We look for a crystal among 11 films with (010) faces that contain selenium with an electron affinity of 4.169 eV. A result within 0.050 eV counts. Each candidate is calculated on its own with PBEsol in GPAW.

For each candidate, the band gap is already known from earlier calculations. The table shows these values.

```
candidate          crystal structure                    film  band gap (eV)
Sc2Sb2Te5Se(010)                  Cm                   6.0 Å           0.36
K3Se2Cl3O7(010)                    –  8 Å, Se at the surface           2.39
Bi2Sb2Te3Se3(010)               C2/m                   8.4 Å           0.64
Tl2BiSbSe4(010)                 C2/m                   4.2 Å           1.54
Rb2CaHfSe4(010)                 C2/m                   8.1 Å           2.16
Cd5HgTe3Se3(010)                  Cm                  13.4 Å           0.83
Zn2BeSeS2(010)                  Imm2                  22.2 Å           2.57
GaAgTeSe(010)                     Cc                   4.3 Å           1.99
Zn3SeS2(010)                    Imm2                  11.6 Å           1.96
BaAg2SnSe4(010)                 I222                  11.1 Å           0.93
ZnCd3Se4(010)                     Cm                   4.2 Å           2.25
```

For films with (010) faces that contain selenium, earlier results show that the band gap and the electron affinity mostly move in opposite ways. So a larger band gap points to a smaller electron affinity. I chose candidates with this in mind. We start with Sc2Sb2Te5Se(010). The result is 4.594 eV. The result is above the target. The next candidate should have a larger band gap. We choose BaAg2SnSe4(010), at 0.93 eV. It gives 4.167 eV. This is within the tolerance. So this crystal is the one, found after two runs.